Screening crystals of space group P222_1 for a target band gap

We search 10 crystals of space group P222_1 for one with a band gap of 1.28 eV. A deviation of up to 0.05 eV is accepted. Each candidate is calculated in turn with PBEsol in VASP 6.6.1. We already have the formation energy of each candidate from earlier calculations. The values are as follows.

| candidate | formation energy (eV/atom) |
|---|---|
| PC2N | 0.8066 |
| HfSi2GeO8 | -2.6328 |
| Sc2CuAgS4 | -1.1327 |
| ScInAu2S4 | -0.6349 |
| In2AgAuS4 | -0.3589 |
| CdHgAs4 | 0.0145 |
| Mg4HfTiS8 | -1.4188 |
| ScInCu2S4 | -0.8367 |
| ScInAg2S4 | -0.7639 |
| AlC2N | 0.3692 |

Among crystals of space group P222_1, a higher formation energy mostly goes with a smaller band gap. Earlier results show this. We use it to choose the next candidate.

The first crystal tried is ScInAg2S4. The result is 1.21 eV.

Since the result is too low, the next candidate has a lower formation energy. It is ScInCu2S4, whose formation energy is -0.8367 eV/atom. The calculation gives 0.90 eV.

The value for ScInCu2S4 went away from the target. This contradicts the rule of thumb. The formation energy is only part of the picture. The search goes on from here. Since the result is too low, the next candidate has a lower formation energy. It is Sc2CuAgS4, whose formation energy is -1.1327 eV/atom. The calculation gives 1.25 eV.

The result lies within the tolerance. So this is the crystal sought.